### A target ionisation energy among films that contain nitrogen

Target: an ionisation energy of 6.02 eV, within 0.08 eV, among 11 films that contain nitrogen. Each candidate is calculated with optB88-vdW in CP2K, one after the other. A prior relaxation with PBE provided the crystal structures for these calculations.

The table below collects the band gap of all candidates, as obtained in earlier calculations.

| candidate | crystal structure | film | band gap (eV) |
|---|---|---|---|
| Sc5InN6(010) | C2/m | 14.5 Å | 0.6 |
| B2PN(11-20) | R3m | 7.3 Å | 0.4 |
| AlGaIn2N4(11-20) | P3m1 | 8.4 Å | 0.7 |
| Sc3InN4(11-20) | R-3m | 8.1 Å | 0.5 |
| Si3N4(0001) | P6_3/m | 4.4 Å | 1.2 |
| AlGaB2N4(11-20) | P3m1 | 5.8 Å | 2.0 |
| ScN(001) | rock salt | 9.0 Å | 0.1 |
| Sc4AlInN6(010) | Pmmn | 14.2 Å | 0.5 |
| Ga2PN(11-20) | P3m1 | 7.1 Å | 1.0 |
| ZnGeN2(100) | Pna2_1 | 13.8 Å | 1.0 |
| HfAlN2F(11-20) | P-6m2 | 11.6 Å | 0.5 |

Among films that contain nitrogen, a larger band gap mostly goes with a higher ionisation energy, according to earlier results. This guides the choice of candidates.

The search starts with ZnGeN2(100), which gives 5.76 eV. To raise the result, the search moves to a larger band gap, choosing Si3N4(0001) (1.2 eV). Its result is 6.04 eV. This crystal meets the target of 6.02 eV, found after two runs.